Among 13 crystals of two elements, we look for an effective electron mass of 0.566 mₑ, to within 0.020 mₑ, running LDA in the unnamed plane-wave code for one candidate after another. Earlier calculations give the band gap of each candidate:

| candidate | structure | band gap (eV) |
|---|---|---|
| K3Sb | Fm-3m | 0.95 |
| Li2O | Pn-3m | 2.84 |
| WO3 | P6/mmm | 0.59 |
| ZrO2 | I4_1/amd | 3.91 |
| WS2 | R3m | 0.86 |
| Ge3N4 | P31c | 2.47 |
| ZnO | wurtzite | 0.80 |
| PdAs2 | C2/c | 0.34 |
| Si3N4 | P31c | 4.58 |
| Cu2O | Pn-3m | 0.71 |
| WSe2 | P6_3/mmc | 0.86 |
| BaSe2 | C2/c | 0.42 |
| BaS2 | C2/c | 1.36 |

Among crystals of two elements, earlier results show that a larger band gap mostly goes with a larger effective electron mass, and the choice follows this. A first calculation, for WO3, returns 0.241 mₑ. With the value too low, Ge3N4 is tried next for its larger band gap of 2.47 eV. Result: 0.276 mₑ. Too low. Turning to a larger band gap, the next candidate is ZrO2 (3.91 eV), which gives 0.591 mₑ. Above target, so the search moves to a smaller band gap: Li2O at 2.84 eV gives 0.560 mₑ. The search ends here, after four runs: this crystal meets the target, 0.566 mₑ.